Net spin moment per atom of Fe5Co3Pt2 (P4/mmm) as a function of biaxial strain in the (001) plane

The aim is the biaxial strain in the (001) plane giving Fe5Co3Pt2 (P4/mmm) a net spin moment per atom of 1.893 μB, within 0.004 μB, found by PBEsol calculations in VASP 6.6.1. The computed data cover only the settings -3, -2, -1 and 0 %.

The search starts at 0 %, with 1.980 μB. A value above the target at the outermost setting leaves settings on one side only. The next, -2 %, yields 1.926 μB.

A linear estimate places the target at about -3.2 %. The run at the nearest setting, -3 %, yields 1.894 μB. As this lies within the tolerance, no further runs are needed. The search took three runs.